The search concerns YAs (rock salt): which share of As replaced by Bi gives a lattice parameter a of 5.8921 Å, within 0.0200 Å? It is carried out with PET-OMAD-S in UPET. Calculations are possible at 0, 25, 50, 75 and 100 % and at no other setting.

First, 50 % is tried, giving 6.0093 Å. This is too high. With one run, the direction is not yet known, so a second run is made at 75 %, giving 6.1256 Å. A straight line through the last two runs reaches the target at about 25 %. The nearest available setting, 25 %, gives 5.8894 Å. With this, the target of 5.8921 Å is matched within the tolerance. The search ends here.